Question: at which pressure does the minimum direct gap of CdPb4Te5 (C2/m) reach 1.161 eV, within 0.010 eV? Calculations with r2SCAN in VASP answer it. Runs are possible only at 0, 1.5, 3, 4.5 and 6 GPa.

We start at 6 GPa and get 1.101 eV.
The first run sits at an end of the available range, and its value is too low. This leaves settings on one side only. The next run uses 4.5 GPa and gives 1.155 eV.
The value falls within the tolerance. No further run is needed.